Our question concerns Zn3SO2 (Imm2): which pressure yields a mean nearest-neighbour distance of 2.002 Å within 0.003 Å? We proceed by running PET-OMAD-S calculations in UPET. Since calculations could be done at 0, 3, 6 and 12 GPa only, the question must be answered among these values.

At 0 GPa, the starting point, the result is 2.030 Å. The value so far is too high. Since pressure usually brings the atoms closer together, the next setting to try is 3 GPa, which gives 2.015 Å. The linear estimate from the last two runs is about 5.6 GPa. The nearest setting we can use is 6 GPa, giving 2.001 Å. Since this is within the tolerance of the target value, the search is complete after three runs.